Runs with WC in GPAW 26.7.0 determine at which strain along [001] under uniaxial stress the transverse strain of InAs (zinc blende) comes to −0.84 %, within 0.09 %. Calculations are available only at -2.4, -1.2, +1.2 and +2.4 %.

The first run, at +1.2 %, gives −0.43 %. The result so far is too high. The search continues on the side indicated by the fact that a crystal that is stretched in one direction usually shrinks across it, with +2.4 % giving −0.85 %. The result meets the target of −0.84 % within tolerance, so the search stops here, after two runs.